**Shear strain between [11-20] and [0001] and the minimum direct gap of InP (wurtzite)**

Calculations with PBEsol in GPAW are used to find the shear strain between [11-20] and [0001] at which InP (wurtzite) attains a minimum direct gap of 0.61 eV, to within 0.01 eV. Calculations are available only at the settings 0, +1.5, +3 and +4.5 %.

The first run, at +4.5 %, gives 0.57 eV.

The value from the first run, made at the end of the available range, is too low. The search accordingly moves to the settings that remain on one side, beginning with +3 %, which gives 0.61 eV.

This is within the tolerance, and the search ends after two runs.